Search of crystals of space group P4/mmm for a wanted maximum zone-centre phonon frequency without LO shift

It was to be found which of 11 crystals of space group P4/mmm reaches a maximum zone-centre phonon frequency without LO shift of 301.65 cm⁻¹, within 10.00 cm⁻¹. For this, the candidates were calculated one at a time with PBEsol, using GPAW.

For each candidate the mean nearest-neighbour distance was known beforehand from earlier calculations, as shown in the following table.

```
candidate  mean nearest-neighbour distance (Å)
Co2AgIr                                  2.617
Al3Co                                    2.526
Sr2SbCl                                  2.987
Ga2PdPt                                  2.664
NbAg2Rh                                  2.643
Pb4Se3S                                  3.000
ZrHfSiB                                  2.547
Zr2CuPt                                  2.821
PbSb                                     3.095
LaMgNO                                   2.331
Ti2AlPt                                  2.729
```

Among crystals of space group P4/mmm, earlier results indicate that the maximum zone-centre phonon frequency without LO shift is mostly lower where the mean nearest-neighbour distance is larger. This served as a guide in the search.

1. The search was started with ZrHfSiB, which gave 449.78 cm⁻¹.
2. The result exceeded the target, and Zr2CuPt, whose mean nearest-neighbour distance was 2.821 Å, was chosen for its larger mean nearest-neighbour distance. It gave 224.88 cm⁻¹.
3. A linear estimate from the last two results places the target at a mean nearest-neighbour distance of about 2.727 Å. The nearest remaining candidate is Ti2AlPt, at 2.729 Å, which gave 316.62 cm⁻¹.

The search has been stopped without a match. From the results so far and the rule that guided the search, the wanted crystal should have a mean nearest-neighbour distance between 2.729 Å and 2.821 Å, but none of the untried candidates falls in that range. The closest result was that of Ti2AlPt, with 316.62 cm⁻¹.